Among 10 crystals of three elements, one is sought with a minimum direct gap of 4.755 eV, within 0.100 eV. Since each minimum direct gap must be calculated with TASK in GPAW, the candidates are taken one by one. Before the present calculations, all structures were relaxed with PBEsol. The following table gives the known mean atomic mass of every candidate.

```
candidate                  mean atomic mass (u)
CaCd2As2 (P-3m1)                           82.9
AlGa5N6 (P3m1)                             38.3
CaMg2As2 (P-3m1)                           47.7
Cd2HgS3 (I-4m2)                            86.9
In2AsP (I-42d)                             83.9
Na3ClO (Pm-3m)                             24.1
HgCdSe2 (Pmn2_1)                          117.7
HfSi5N8 (I-4)                              30.8
SrHfO3 (cubic perovskite)                  62.8
YScN2 (C2/m)                               40.5
```

In earlier results for crystals of three elements, the mean atomic mass and the minimum direct gap mostly move in opposite directions: a higher mean atomic mass goes with a smaller minimum direct gap. This is used to select the next candidate.

The search opens with YScN2. Its minimum direct gap is 1.438 eV. The value is below the target, which points to a lower mean atomic mass. Accordingly, Na3ClO (mean atomic mass 24.1 u) is calculated and gives 4.705 eV. Since this is within the tolerance, this crystal is the one that was looked for.